The search is for a crystal among 13 crystals that contain gallium whose band gap is 1.166 eV within 0.090 eV. Calculations with PW91 in SIESTA 5.4.2 are done for one candidate at a time. Geometries were taken from a previous relaxation with PBE. The mean atomic mass is already known for every candidate and is listed below.

```
candidate    structure  mean atomic mass (u)
La2AlGa3Ni2       Cmmm                  78.9
GaCuS2          Pmn2_1                  49.3
AlGa4As5            Cm                  68.0
Al3GaIn4N8          Cm                  45.1
GaInBi2       P4_2/nmc                 150.6
Ga2InN3         Cmc2_1                  49.4
Ga2O3             C2/m                  37.5
AlGa5N6           P31m                  38.3
GaIn3Sb4            Cm                 112.7
YAlGaN3           P2_1                  37.9
MnGa2S4            I-4                  46.1
ScGaN2            Pmmn                  35.7
Ta2GaFe3      P6_3/mmc                  99.9
```

The choice was guided by a trend seen in earlier results for crystals that contain gallium: a higher mean atomic mass mostly comes with a smaller band gap.

1. The first candidate is GaCuS2, for which a band gap of 0.000 eV is obtained.
2. The value is too low. A candidate with a lower mean atomic mass, ScGaN2 at 35.7 u, was calculated next and yields 1.492 eV.
3. A straight line through the last two results puts the target at a mean atomic mass of about 38.7 u. Of the remaining candidates, AlGa5N6 comes nearest (38.3 u), and it gives 2.144 eV.
4. The rule of thumb fails for AlGa5N6, whose result is further from the target. This shows that mean atomic mass is not the whole story, and the search continues. As the result is above the target, MnGa2S4 was chosen next for its higher mean atomic mass (46.1 u). This gives 1.226 eV.

This crystal meets the tolerance and is the one that was looked for.